I am searching 9 crystals that contain sulfur for a volume per atom of 23.973 Å³, within 0.300 Å³, calculating one candidate at a time with PBEsol+D3 in GPAW.

The table below gives the mean atomic mass of each candidate, which I already had.

| candidate | structure | mean atomic mass (u) |
|---|---|---|
| LiGaS2 | R3m | 35.20 |
| Al2SeS | P-3m1 | 41.25 |
| In2SeS | R3m | 85.17 |
| In2CdS4 | spinel | 67.18 |
| AgGaS2 | I-42d | 60.43 |
| CuS | P4_2/mmc | 47.80 |
| CdS | P6_3mc | 72.23 |
| Cu3AsS4 | P-43m | 49.23 |
| ZnAl2S4 | spinel | 35.37 |

From what I have seen before for crystals that contain sulfur, the mean atomic mass and the volume per atom tend to rise together. I pick candidates on that basis.

Candidate 1 is In2SeS. Result: 26.273 Å³.

That is too high, so next is a crystal with a lower mean atomic mass: CdS, at 72.23 u. It gives 23.967 Å³.

This is within tolerance, so the search ends here after two runs.